The task here is to find the strain along [0001] under uniaxial stress that brings the density of C (P6_3/mmc) to 3.504 g/cm³, with a tolerance of 0.005 g/cm³. The answer comes from calculations with Tersoff using LAMMPS. Calculations are available only at the following settings: -0.8, 0, +0.8 and +1.6 %.

Our starting point is 0 %, which gives 3.519 g/cm³.
The value so far is too high. Since stretching a crystal usually lowers its density, the next setting should lie on the side this indicates, so we try +0.8 %. It gives 3.492 g/cm³.
No available setting meets the target. The neighbouring settings 0 % and +0.8 % give results on either side of 3.504 g/cm³, yet both fall outside the tolerance. The nearest is +0.8 %, with 3.492 g/cm³, and linear interpolation between the two places the target at about +0.44 %.